The question was at which pressure the mean nearest-neighbour distance of ScInO3 (R3c) would reach 2.0770 Å, within 0.0020 Å. Calculations with MACE-MPA-0+D3(BJ) in MACE 0.3.16 were used to answer it. Only the settings 0, 3, 6, 9 and 12 GPa were open to calculation.

A first run was made at 0 GPa. It gave 2.0822 Å. So far the result had been too high. It is known that pressure usually brings the atoms closer together. The search therefore moved to 6 GPa, and this gave 2.0594 Å. The runs at 0 GPa and 6 GPa enclosed the target. The next setting, 3 GPa, was taken from between them and gave 2.0704 Å. 0 GPa and 3 GPa were neighbouring settings, and the target of 2.0770 Å lay between their results, yet neither came within the tolerance. The closer was 0 GPa, with 2.0822 Å. A straight line between the two results reached the target at about 1.3 GPa.